Goal: find, among 8 crystals that contain phosphorus, one with an elastic constant C33 of 242.2 GPa (±9.0 GPa). Each candidate is calculated in turn with r2SCAN+D3(BJ) in GPAW. Previous calculations provide the formation energy for each candidate, listed below.

```
candidate         formation energy (eV/atom)
Al3As2P (P3m1)                         -0.64
AlGaInP3 (P3m1)                        -0.51
GaAlP2 (P-4m2)                         -0.62
PBr3 (P6_3)                            -0.60
GaBP2 (P-4m2)                          -0.26
PCl3 (P6_3)                            -0.83
Al3BAs2P2 (P3m1)                       -0.40
PI3 (P6_3)                             -0.34
```

Earlier results for crystals that contain phosphorus show that a higher formation energy mostly goes with a higher elastic constant C33, which guides the choice here. I started with PI3. Its elastic constant C33 comes out as 11.8 GPa. Too low. A higher formation energy should help, so the next candidate is GaBP2, with a formation energy of -0.26 eV/atom. It gives 246.9 GPa. This crystal fits, so the search stops.